Selecting a crystal from crystals that contain arsenic by its mean nearest-neighbour distance

Here 13 crystals that contain arsenic are screened for a mean nearest-neighbour distance of 2.8601 Å, within 0.0300 Å. The mean nearest-neighbour distance of each candidate is computed separately with PBEsol in VASP. The table below gives the known mean atomic mass for every candidate.

```
candidate	mean atomic mass (u)
MnNiAs2O6 (R3m)	35.95
V3Al3As8 (P-6)	59.51
BaSrCd2As4O14 (P1)	44.25
Ga3As2P (I-4m2)	65.00
Ce2AsP (R-3m)	96.53
Fe3NiAsP (Pmn2_1)	55.35
Ga2In2SbAs2P (Pmm2)	83.96
GaBAs2 (P3m1)	57.59
Al2GaSb2As (Imm2)	73.69
Al5Ga2InSb2As6 (Pm)	67.64
Al2SbAs (Ima2)	62.66
Al3Ga3As2PN3 (P31m)	42.75
CuAsSe2 (I-42d)	74.10
```

Earlier results for crystals that contain arsenic point to a relation between mean atomic mass and mean nearest-neighbour distance. A higher mean atomic mass mostly comes with a larger mean nearest-neighbour distance. The search is guided by this relation.

1. The first calculation is for Al2GaSb2As. It yields a mean nearest-neighbour distance of 2.5317 Å.
2. A result that is too low calls for a higher mean atomic mass. The candidate Ce2AsP has 96.53 u. It yields 2.8800 Å.

This value is within the tolerance. The search thus ends after two runs with this crystal.